The question was at which biaxial strain in the (001) plane the density of Fe6CoNi (Amm2) reaches 8.052 g/cm³, within 0.008 g/cm³. It was answered by calculations with EAM in LAMMPS. Runs can only be carried out at the following settings: -0.5, 0, +0.5 and +1 %.

First, a run at 0 % was made, giving 8.108 g/cm³.

The run so far gave a value that is too high, and stretching a crystal usually lowers its density. This points towards +0.5 %, which was run next and gave 8.056 g/cm³. This agrees with the target of 8.052 g/cm³ within the tolerance. In total, two runs were made.